We have 15 crystals that contain silicon and want the one whose formation energy is -0.6495 eV/atom, give or take 0.0500 eV/atom. Each candidate is calculated separately with rev-vdW-DF2 in CP2K. For each candidate, the mean nearest-neighbour distance is known from earlier work. The table lists them.

| candidate | structure | mean nearest-neighbour distance (Å) |
|---|---|---|
| TaSiSb | P4/nmm | 2.719 |
| TaNbW2Si5 | Cm | 2.578 |
| Si2GeC | P-4m2 | 2.088 |
| Si3Ge | P3m1 | 2.383 |
| Ta5Pt3Si8 | Pm | 2.491 |
| Si3Ge2Pb3C4 | P3m1 | 2.154 |
| Nb2Mo2Si7Ge | P4mm | 2.645 |
| Si4GeC3 | Amm2 | 1.967 |
| SiSnS2F2 | Pmn2_1 | 2.017 |
| SiSnC2 | R3m | 1.831 |
| HfSi4Ge2C3 | R3m | 2.106 |
| Si2SnC | Fmm2 | 2.008 |
| W2Mo2Si7Ge | P4mm | 2.609 |
| YAgSi | P-62m | 2.782 |
| Si7GeC6 | R3m | 1.932 |

For crystals that contain silicon, previous results suggest that the mean nearest-neighbour distance and the formation energy tend to move in opposite directions. So a candidate with a larger mean nearest-neighbour distance is likely to have a lower formation energy.

For Ta5Pt3Si8, the first one tried, the formation energy is -0.3275 eV/atom. Too high. A larger mean nearest-neighbour distance should help, so TaSiSb is next, with a mean nearest-neighbour distance of 2.719 Å, and it gives -0.2338 eV/atom. Contrary to the rule of thumb, TaSiSb ends up further from the target, so other things besides the mean nearest-neighbour distance matter. To bring the value down, the next candidate needs a larger mean nearest-neighbour distance. That is YAgSi, with 2.782 Å, which gives -0.6192 eV/atom. So this crystal is the one, found after three runs.